### Setting the volume per atom of NiGe (Pnma) through the biaxial strain in the (001) plane

Search over biaxial strain in the (001) plane for NiGe (Pnma), target volume per atom 13.423 Å³ within 0.020 Å³, using PBEsol in VASP. Choice of setting is restricted to 0, +1, +2 and +3 %.

The first setting, 0 %, gives 13.120 Å³.

Because stretching a crystal usually gives it more volume and the current value is too low, +1 % is tried next. It gives 13.228 Å³.

A straight line through the last two results points to about +2.8 %. +3 % is the nearest setting and gives 13.428 Å³.

This is within tolerance, and the search ends after three runs.

The runs described above are listed below in the order they were made.

```
strain (%)  volume per atom (Å³)
0                         13.120
1                         13.228
3                         13.428
```